For CoB (Cmcm), the question is which strain along [100] under uniaxial stress gives a mean nearest-neighbour distance of 1.938 Å within 0.001 Å. It is answered with PET-OMat-S calculations, run in UPET. The choice is limited to -1.2, 0, +1.2 and +2.4 %, since these are the only settings at which runs can be made.

The search starts at +1.2 %, with a result of 1.944 Å.

The value is too high, but one run alone does not show the direction. A run at +2.4 % follows and gives 1.938 Å.

The target, 1.938 Å, is reached within the tolerance, so the search ends.